### Finding the biaxial strain in the (001) plane that gives SnPbTeS (Pmm2) the density we want

We want to find the biaxial strain in the (001) plane at which SnPbTeS (Pmm2) has a density of 6.51 g/cm³, give or take 0.02 g/cm³. To get there, we run PBE in VASP. We can only run it at -3, -1.5, 0, +1.5 and +3 %, so those are the settings to pick from.

Our first run is at +3 %, and it comes out at 6.09 g/cm³. We know that stretching a crystal usually lowers its density. With the current value too low, the sensible next step is 0 %, and that gives 6.31 g/cm³. From a straight line through the last two runs, the target should be around -2.7 %. We run at -3 %, the nearest available setting, and get 6.50 g/cm³. So we're within the tolerance, and that ends the search.